### Finding the strain along [100] under uniaxial stress that gives Sr2TiSnO6 (P4/mmm) a chosen volume per atom

This search looks for the strain along [100] under uniaxial stress that gives Sr2TiSnO6 (P4/mmm) a volume per atom of 12.82 Å³ ± 0.01 Å³. The runs are made with rigid-ion Morse in LAMMPS. The available settings are limited to -0.5, 0, +0.5 and +1 %.

The search begins at 0 %, which gives 12.75 Å³.

So far the value is too low. It is known that stretching a crystal usually gives it more volume. This points to +0.5 % as the next setting. The result is 12.79 Å³.

Joined by a straight line, the last two runs reach the target at about +0.88 %. So the next run is at +1 %, the nearest setting available. It gives 12.82 Å³.

The result is close enough to the target. No further runs are needed.